# Selecting among crystals of space group Cm by volume per atom

Which of 15 crystals of space group Cm reaches a volume per atom of 12.323 Å³, to within 0.600 Å³? Candidates are calculated in turn with PBEsol in the unnamed plane-wave code. For all candidates, the mean atomic mass is available beforehand:

\begin{tabular}{lr}
\hline
candidate & mean atomic mass (u) \\
\hline
MgZn2Te2Se & 81.54 \\
Sc2SiSnO7 & 31.70 \\
ScGa2In3N6 & 51.08 \\
Sc3Al2InN6 & 32.31 \\
Ga2In2SbP3 & 72.97 \\
Si12Ge3Sn & 42.10 \\
Ga3SbN4 & 48.37 \\
Zn2TeSe & 84.33 \\
Mg2CdHg3S6 & 79.60 \\
ZnInCuSe3 & 80.11 \\
MgCoSn2O4 & 48.08 \\
ZnCd2Te3 & 112.17 \\
LiTaNbAgTe6 & 115.43 \\
AlGaIn2As3P & 72.76 \\
V2CrRh5 & 83.55 \\
\hline
\end{tabular}

For crystals of space group Cm, earlier results link a higher mean atomic mass with a larger volume per atom in most cases, which indicates where to look next. The search opens with Ga2In2SbP3, at 24.630 Å³. Since the result exceeds the target, the next choice is Sc2SiSnO7, whose mean atomic mass of 31.70 u is lower. It yields 12.822 Å³. This is the crystal sought, and the search ends.